I want to know at which share of Cl replaced by I the mean nearest-neighbour distance of LiCl (rock salt) comes to 2.79 Å, within 0.02 Å. To find out, I run PBE calculations in VASP 6.6.1. The settings at which I am able to carry out runs are 0, 25, 50, 75 and 100 %.

A run at 0 % comes first, and it yields 2.57 Å. At the extreme setting I started from, the result was too low. With just one direction left open, 50 % is next, and it gives 2.80 Å. That is close enough to the target of 2.79 Å, and I stop after two runs.